# Ge2C3 (R-3m): the pressure that gives a wanted volume per atom

At which pressure does the volume per atom of Ge2C3 (R-3m) reach 11.11 Å³, within 0.02 Å³? Calculations with rVV10 in the unnamed code answer this. Runs are available only at 0, 1.5, 3 and 4.5 GPa.

The first run, at 1.5 GPa, gives 11.42 Å³.

The value so far is too high. Since pressure lowers the volume per atom, the next setting is 3 GPa, which gives 11.26 Å³.

A straight line through the last two runs reaches the target near 4.4 GPa. The nearest available setting, 4.5 GPa, gives 11.12 Å³.

The result is within tolerance, which ends the search after three runs.

The table lists every run above in order.

<table>
<tr><th>pressure (GPa)</th><th>volume per atom (Å³)</th></tr>
<tr><td>1.5</td><td>11.42</td></tr>
<tr><td>3</td><td>11.26</td></tr>
<tr><td>4.5</td><td>11.12</td></tr>
</table>